Using PBEsol in the unnamed code, we calculate the ionisation energy of 15 films with (010) faces one by one until one reaches 5.25 eV within 0.08 eV.

For each candidate, the band gap from earlier calculations is listed below.

```
candidate         crystal structure    film  band gap (eV)
Ga5SbAs4(010)                    Cm   8.1 Å          0.834
Cd4Se3S(010)                     Cm   8.5 Å          1.621
Ag2SiTe3(010)                Cmc2_1   7.6 Å          0.839
Mg2Zn3Te5(010)                  R3m   6.6 Å          1.951
Mg2Zn4Te3S3(010)                 Cm  18.5 Å          1.351
Li3Al2GaO6(010)                C2/m   4.3 Å          2.434
SrSO3(010)                   P2_1/m  13.1 Å          3.839
Ga2In2BiP3(010)                  Cm  10.2 Å          0.627
Ga2In2Te5S(010)                  Cm   8.3 Å          1.244
Hg3SeS2(010)                     Cm  12.6 Å          0.349
Na2PbO2(010)             P2_12_12_1  13.5 Å          2.160
Sc4AlGaN6(010)                 C2/m  13.8 Å          0.609
AlGaIn3As5(010)                  Cm   8.4 Å          0.999
KCSN(010)                      Pbcm   9.9 Å          4.163
SrCaZn4P4(010)                 C2/m   4.0 Å          1.608
```

In earlier results for films with (010) faces, the ionisation energy is mostly higher where the band gap is larger. This is used to pick candidates.

Starting with KCSN(010), we obtain an ionisation energy of 5.97 eV. Too high. We move to a smaller band gap and take Li3Al2GaO6(010) (2.434 eV), which gives 5.45 eV. A straight line through the last two results puts the target at a band gap of about 1.769 eV. Of the remaining candidates, Cd4Se3S(010) comes nearest (1.621 eV) and gives 5.89 eV. The result for Cd4Se3S(010) runs against the rule of thumb, showing that band gap is not the only factor. We continue. Since the value is too high, we pick Sc4AlGaN6(010), whose band gap is smaller at 0.609 eV. The result is 3.40 eV. The last two results, joined by a straight line, point to a band gap near 1.361 eV. Among those left, Mg2Zn4Te3S3(010) at 1.351 eV is closest, and it gives 5.27 eV. This is the crystal that was looked for, and the search ends.